# A search of crystals of the NiAs type for a prescribed lattice parameter a

The question considered here is which of 14 crystals of the NiAs type has a lattice parameter a of 2.879 Å, within 0.060 Å. The lattice parameter a is calculated for one candidate at a time with WC in SIESTA. Each candidate is listed below with its mean atomic mass, a quantity already known:

```
candidate  mean atomic mass (u)
NiTe                         93
ZrSi                         60
AlSn                         73
SiC                          20
GaN                          42
BaO                          77
ZnSe                         72
NiSe                         69
TiAs                         61
CoSe                         69
InSn                        117
SnPb                        163
MoP                          63
ZnS                          49
```

Earlier results for crystals of the NiAs type show that those with a higher mean atomic mass mostly have a larger lattice parameter a. This guides the choice of candidates. Starting with ZnSe, one obtains a lattice parameter a of 3.781 Å. This is too high, so a crystal with a lower mean atomic mass is taken next: GaN, whose mean atomic mass is 42 u. It gives 2.993 Å. A lower mean atomic mass is called for, as the last value was too high. For SiC, with a mean atomic mass of 20 u, the calculation gives 2.870 Å. This crystal therefore meets the requirement, and the search ends.